For TiPt3Si3Ge (Pm), we look for the share of Pt replaced by Pd that gives a formation energy of -0.57 eV/atom, to within 0.01 eV/atom. Each run is a PBEsol calculation in SIESTA 5.4.2. The choice is restricted to 0, 33.3, 66.7 and 100 %, since these are the only settings at which a run can be made.

Our first calculation is made at 100 %. It gives -0.52 eV/atom. An extreme setting was used first, and it produced a value above what we want. The search can only go one way from there. The next run, with 66.7 %, gives -0.53 eV/atom. The last step went the right way but not far enough, so we go on to 33.3 %. This gives -0.58 eV/atom. This result lies within the tolerance, which completes the search. For exactly -0.57 eV/atom, interpolation between the runs suggests a setting of about 40.0 %.